Aim: to find the biaxial strain in its plane at which the band gap of GaInS2 (single layer) reaches 1.923 eV, within 0.020 eV. Method: PBEsol calculations in Quantum ESPRESSO 7.5. No setting other than -1, -0.5, 0, +0.5 and +1 % can be used in the runs.

An initial run at 0 % returns 2.023 eV. The value exceeds the target, and one run does not show which way to go, so −1 % is tried next. It gives 2.231 eV.

On a linear estimate the target lies at about +0.48 %. Of the settings available, +0.5 % is nearest. It gives 1.927 eV. That lies within the tolerance, and no further runs are needed.